## Screening crystals of space group R-3m for a given effective electron mass

We searched 14 crystals of space group R-3m for an effective electron mass of 0.20 mₑ within 0.02 mₑ, calculating one candidate at a time with r2SCAN in VASP.

Below are the band gaps of the candidates, as found in earlier calculations.

\begin{tabular}{lr}
\hline
candidate & band gap (eV) \\
\hline
NaBiSe2 & 1.5 \\
K2BrCl & 5.2 \\
Li4IN & 2.2 \\
Sc3Zn2InO8 & 3.5 \\
HgPbS2 & 0.3 \\
Mg3ZnSn2O8 & 1.9 \\
Si5PbN8 & 1.4 \\
K4ZnP2 & 1.3 \\
Y4Hf3SnO14 & 4.2 \\
Cs2LiInCl6 & 4.0 \\
LaAgO2 & 3.3 \\
Rb2CdSe2O6 & 4.4 \\
Ba2HgB2O6 & 2.2 \\
Ge3Sn3N8 & 0.9 \\
\hline
\end{tabular}

The choice is guided by earlier results for crystals of space group R-3m: where the band gap is larger, the effective electron mass is mostly larger.

The first candidate is Li4IN, with an effective electron mass of 0.39 mₑ. Too high. Next is K4ZnP2, with the smaller band gap of 1.3 eV, giving 0.30 mₑ. By a straight line through the last two results, the target lies at a band gap of about 0.3 eV. The closest remaining crystal, HgPbS2 (0.3 eV), gives 0.19 mₑ. The target, 0.20 mₑ, is met within tolerance, so the search ends with this crystal after three runs.